Task: find the biaxial strain in its plane at which the minimum direct gap of PtS2 (single layer) reached 1.89 eV, within 0.02 eV. Calculations were run with PBE in FLEUR. We could run the calculations at 0, +1.2, +2.4 and +4.8 %, and at no other settings.

Started at +2.4 %. Result: 1.70 eV.
Since the value was too low and one run gave no direction, the next run was placed at +4.8 %. Result: 1.47 eV.
A straight line through the last two runs reached the target at about +0.4 %. The nearest available setting was 0 %, which gave 1.89 eV.
The result lay within the tolerance, so the search stopped there.